Targeting a specified uniaxial stress in SiO2 (rutile) through control of strain along [100] under uniaxial stress

At what strain along [100] under uniaxial stress does SiO2 (rutile) attain a uniaxial stress of 1.31 GPa, to within 0.30 GPa? Calculations with PBE+D3(BJ) in CP2K are used to answer this. Within this study, a crystal can be evaluated at -1, -0.5, +0.5 and +1 % only.

At +1 %, the initial calculation yields 2.84 GPa. The result up to this point is too high. Given that more stretching needs more tensile stress, the setting -0.5 % is examined next. It gives -1.59 GPa. A straight line through the last two results reaches the target at about +0.48 %. The nearest available setting, +0.5 %, gives 1.40 GPa. With this result inside the tolerance, the search is complete after three runs.